Using PET-OMAD-S in UPET 0.3.1, we look through 14 crystals of four elements one by one for a longitudinal speed of sound of 4.2 km/s, within 0.1 km/s.

From previous calculations, the volume per atom of each candidate is as follows.

```
candidate            volume per atom (Å³)
Sn2Pb2Se3S (I4/mmm)                26.739
Al5SbAs3P (Cm)                     23.457
GeSn4PbSe6 (C2/m)                  25.854
AlGaIn2S6 (R3)                     19.678
Hf2Be2AlSb (P-6m2)                 16.122
Zn2P3C2N (Cc)                      19.981
AlGa7As6N2 (R3)                    17.937
SbAs3Te5Se (Cm)                    27.208
Al2Ag2Se3S (C2)                    23.081
Ga8Bi2SbP5 (R3m)                   23.613
CdPb3Se3S (R3m)                    26.111
In3SbPN (P3m1)                     24.416
Sc2AlInN4 (P4/mmm)                 10.956
HfTi3Ni4Sn4 (P-43m)                17.261
```

In earlier work on crystals of four elements, the longitudinal speed of sound has generally been lower where the volume per atom is larger, so we pick candidates with that in mind.

We start with Al2Ag2Se3S, which gives 3.5 km/s. This is below the target, so we move to a crystal with a smaller volume per atom, namely Zn2P3C2N (19.981 Å³), which gives 4.2 km/s. This crystal is the one sought, which ends the search after two runs.